Which of 11 crystals of 5 elements has a Debye temperature of 343 K within 7 K? Debye temperature is calculated one candidate at a time with CHGNet 0.3.0 in the chgnet package. Candidates and their known mean atomic mass:

\begin{tabular}{lr}
\hline
candidate & mean atomic mass (u) \\
\hline
NaLiMg2V2O8 (Amm2) & 22.0 \\
Ba2Fe2Se2OF2 (I4/mmm) & 66.5 \\
TaNbVMoO8 (Cmm2) & 45.7 \\
LiNbFeBiO6 (Pm) & 46.1 \\
NaLaTaAlO6 (F-43m) & 46.6 \\
Li4MnFe3As4O16 (Pm) & 28.8 \\
NaTiAgWO6 (R3) & 45.9 \\
LaScRuBiO6 (R3) & 59.0 \\
TiZn2Ni2SiO8 (Imm2) & 32.3 \\
SrMgMoPbO6 (I-4) & 51.1 \\
Ca2Fe2BrClO4 (Cm) & 37.1 \\
\hline
\end{tabular}

The search is guided by earlier results for crystals of 5 elements: where the mean atomic mass is higher, the Debye temperature is mostly lower. Ca2Fe2BrClO4 first. Its Debye temperature comes out as 295 K. Since the result falls short, the next pick has a lower mean atomic mass: Li4MnFe3As4O16 at 28.8 u, yielding 343 K. Close enough to 343 K, so this is the crystal sought.